The goal is an effective hole mass of 2.096 mₑ, with a tolerance of 0.100 mₑ, among 10 crystals of two elements. We work through them one by one with PW91 calculations in FLEUR. One thing to keep in mind: the structures were relaxed beforehand with a different method, PBE.

So before starting, here is the minimum direct gap of each candidate, as found in earlier calculations.

<table>
<tr><th>candidate</th><th>structure</th><th>minimum direct gap (eV)</th></tr>
<tr><td>TiO2</td><td>P4_2/mnm</td><td>1.839</td></tr>
<tr><td>GaN</td><td>rock salt</td><td>2.390</td></tr>
<tr><td>ZnTe</td><td>wurtzite</td><td>1.057</td></tr>
<tr><td>GaN</td><td>wurtzite</td><td>1.716</td></tr>
<tr><td>SnC</td><td>wurtzite</td><td>0.778</td></tr>
<tr><td>MgTe</td><td>wurtzite</td><td>2.356</td></tr>
<tr><td>MgO</td><td>rock salt</td><td>4.488</td></tr>
<tr><td>MgF2</td><td>rutile</td><td>6.858</td></tr>
<tr><td>Li3Bi</td><td>P6_3/mmc</td><td>0.863</td></tr>
<tr><td>MgH2</td><td>rutile</td><td>4.571</td></tr>
</table>

Earlier results for crystals of two elements show that those with a larger minimum direct gap mostly have a larger effective hole mass. That gives us a way to choose the next candidate. For the first run we take TiO2 and get 3.393 mₑ. The result is above the target, so we pick a crystal with a smaller minimum direct gap, namely Li3Bi at 0.863 eV, and get 0.234 mₑ. Using a straight line through the two latest results, we'd want a minimum direct gap of about 1.438 eV. Among those left, GaN (wurtzite) is nearest at 1.716 eV, and its result is 0.382 mₑ. Think of it as an interval on the number line, from 1.716 eV to 1.839 eV. That's where the minimum direct gap ought to be, given the results and the rule behind the search. Every untried candidate lies outside it. The nearest point we actually reached is TiO2, at 3.393 mₑ, so the search ends there.